Target: a band gap of 1.8 eV, within 0.2 eV. Candidates: 10 crystals that contain zirconium. Each is calculated in turn with PBE in ABINIT.

Known formation energy, taken from earlier calculations, per candidate:

| candidate | structure | formation energy (eV/atom) |
|---|---|---|
| Li2ZrO3 | C2/c | -2.71 |
| ZrHf3O8 | P-43m | -3.39 |
| Ba2SrZr3O9 | P4/mmm | -3.24 |
| NaZrTiBiO6 | Cm | -2.43 |
| ZrHf2B6 | R-3m | -1.01 |
| ZrHfTiNbO8 | P2 | -3.07 |
| Cs4ZrSnI12 | R-3m | -1.25 |
| Zr3HfS8 | P-4m2 | -1.33 |
| Zr2TiTaSi8 | Cm | -0.53 |
| ZrO2 | P4_2/nmc | -3.35 |

For crystals that contain zirconium, earlier results indicate that the band gap is mostly smaller where the formation energy is higher. The search uses this to decide which candidate to try.

ZrHf2B6 is calculated first. It gives 0.0 eV.

Below the target. A lower formation energy is needed, so NaZrTiBiO6 comes next, with -2.43 eV/atom. Its result is 3.2 eV.

Too high, so the search moves to a higher formation energy. Zr3HfS8 has -1.33 eV/atom and gives 0.9 eV.

The search ended without a match after three runs. The results so far and the search rule place the wanted formation energy between -2.43 eV/atom and -1.33 eV/atom. None of the untried candidates falls in that range. The closest result was that of Zr3HfS8, with 0.9 eV.